### InAu7O4 (C2/m): tuning the minimum direct gap through the biaxial strain in the (100) plane

Calculations with PBE in CP2K are used to find a biaxial strain in the (100) plane for InAu7O4 (C2/m). At that setting, the minimum direct gap should equal 0.60 eV within 0.01 eV. The choice of setting is limited. A run can be made at 0, +1, +2 and +3 % only.

The first run, at 0 %, gives 0.55 eV. The value from the first run is too low. That run used the outermost setting, so nothing lies further in that direction. We therefore turn to +2 %, and obtain 0.64 eV. On a linear estimate, the target lies at about +1.1 %. The nearest setting we can use is +1 %. There the value is 0.60 eV. That value falls within the tolerance, and the search stops here.